The question is which of 13 crystals of two elements has a longitudinal speed of sound within 0.200 km/s of 4.239 km/s. Calculations with r2SCAN in the unnamed code are made for one candidate after another. The mean nearest-neighbour distance of each candidate is known from earlier calculations. The following table lists these values.

\begin{tabular}{lr}
\hline
candidate & mean nearest-neighbour distance (Å) \\
\hline
Fe3O4 (Fd-3m) & 1.9617 \\
ScS (NiAs type) & 2.6251 \\
ZnP4 (P2\_1/c) & 2.2346 \\
Cr2Al (I4/mmm) & 2.4429 \\
Si7Sn (Pm) & 2.3795 \\
NiGe (NiAs type) & 2.4139 \\
RuAs2 (Pnnm) & 2.4568 \\
AlAs (zinc blende) & 2.4586 \\
LiCd3 (Cu3Au type) & 3.0467 \\
Rb2O (antifluorite) & 2.9222 \\
LuB2 (P6/mmm) & 2.1179 \\
SiSn (C2/m) & 2.4807 \\
TaPt3 (Cu3Au type) & 2.8078 \\
\hline
\end{tabular}

Earlier results for crystals of two elements point to a relation between mean nearest-neighbour distance and longitudinal speed of sound. A larger mean nearest-neighbour distance mostly comes with a lower longitudinal speed of sound. The search is guided by this relation.

The first candidate, AlAs, gives 6.061 km/s. The result is above the target. The next candidate, TaPt3, has a larger mean nearest-neighbour distance of 2.8078 Å and gives 4.325 km/s. This value is within the tolerance. The search thus ends after two runs with this crystal.